The shear strain between [001] and [010] required for the mean nearest-neighbour distance of CoNiIr2Si4 (Pm) to reach 2.3456 Å, within a tolerance of 0.0008 Å, is located by a series of MACE-MPA-0 runs in MACE 0.3.16. No settings other than 0, +1.8, +3.6 and +5.4 % were available for the calculations.

An initial run at 0 % yields 2.3512 Å. The value from the first run at an extreme setting was found to be too high, which left settings on one side only. +1.8 % was taken next and gave 2.3459 Å. With this value, the target of 2.3456 Å is reached within the tolerance after two runs, and the search was stopped.